This search looked among 9 films that contain scandium for one with an ionisation energy of 4.542 eV, within 0.050 eV, calculating one candidate after another with HSE06 in the unnamed plane-wave code. These calculations used structures relaxed previously with PBEsol. Each candidate's band gap, known from previous calculations, is shown in the table below.

| candidate | crystal structure | film | band gap (eV) |
|---|---|---|---|
| Sc4AlN5(100) | I4/m | 13.9 Å | 1.520 |
| YSc2N3(110) | I4/mmm | 9.3 Å | 0.999 |
| Ba3Sc2O6(101) | I4/mmm | 12.1 Å | 3.950 |
| ScGe2SbTe5(010) | Cm | 11.9 Å | 1.168 |
| Sc2O3(0001) | P-3m1 | 16.6 Å | 5.473 |
| ScGaN2(10-10) | R-3m | 5.4 Å | 1.785 |
| Y2ScGaN4(11-20) | R3m | 8.2 Å | 1.600 |
| Sc2GaInN4(010) | P2_1/m | 7.9 Å | 1.623 |
| ScIn2Cu3O6(010) | C2/m | 9.8 Å | 1.781 |

Previous results for films that contain scandium indicated that the ionisation energy mostly rose with the band gap, those with a larger band gap having a higher ionisation energy. The search followed this.

1. The calculation for YSc2N3(110), taken first, gave 3.673 eV.
2. The result was too low. Next came ScGaN2(10-10), with a larger band gap of 1.785 eV, which gave 3.935 eV.
3. A linear estimate from the last two results pointed to a band gap of about 3.606 eV. The nearest remaining candidate was Ba3Sc2O6(101) (3.950 eV), which gave 5.028 eV.

Search stopped after three runs. The results and the guiding rule placed the band gap of the wanted crystal between 1.785 eV and 3.950 eV. No candidate left untried had a band gap in that interval. Closest result: Ba3Sc2O6(101), with 5.028 eV.